Which of 13 crystals that contain aluminium has a phonon-limited resistivity at 300 K of 11.4 μΩ cm, within 1.0 μΩ cm? The phonon-limited resistivity at 300 K is calculated with r2SCAN in the unnamed plane-wave code, one candidate at a time. For each candidate, the Drude plasma energy is already known from earlier calculations and is given below.

| candidate | Drude plasma energy (eV) |
|---|---|
| Al3PtRu2 (P4/mmm) | 5.603 |
| Al3NiPtRu (P4mm) | 5.348 |
| TiAlCuW (F-43m) | 2.223 |
| TaAlCoPt (P4mm) | 4.591 |
| Ti3AlB (Pm-3m) | 3.392 |
| La3AlO (Pm-3m) | 3.857 |
| AlCu3 (I4/mmm) | 8.642 |
| Hf2AlSi2 (Immm) | 4.444 |
| Ti2AlW (P4/mmm) | 4.124 |
| Sc3AlN (Pm-3m) | 3.103 |
| AlCu (R-3m) | 8.170 |
| AlCuPt2 (P4/mmm) | 4.355 |
| Ti3AlCu2 (P4/mmm) | 4.276 |

Since earlier results for crystals that contain aluminium show that those with a higher Drude plasma energy mostly have a lower phonon-limited resistivity at 300 K, the Drude plasma energy of each candidate offered a guide to where its phonon-limited resistivity at 300 K would lie. The first result is that of AlCu: 5.5 μΩ cm. The result lies below the target. The next candidate therefore has a lower Drude plasma energy: Al3PtRu2, at 5.603 eV, which gives 7.3 μΩ cm. With the value too low, a candidate with a lower Drude plasma energy follows. Al3NiPtRu, whose Drude plasma energy is 5.348 eV, gives 11.0 μΩ cm. This crystal is the one that was looked for, and the search ends after three runs.